Finding the biaxial strain in the (001) plane that gives Sr2NbRuO6 (P4/mmm) a chosen density

The question is this. At what biaxial strain in the (001) plane does the density of Sr2NbRuO6 (P4/mmm) reach 5.87 g/cm³, within 0.01 g/cm³? We answer it with PBE calculations in VASP. Only a fixed set of settings is allowed: 0, +1, +2 and +3 %.

We start at 0 %. The result is 5.96 g/cm³. So far the value is too high. Since stretching a crystal usually lowers its density, the search moves to +2 %. The result is 5.78 g/cm³.

A straight line through the last two runs reaches the target at about +1.0 %. The nearest setting available is +1 %. It gives 5.87 g/cm³. This is within the tolerance, so the search ends.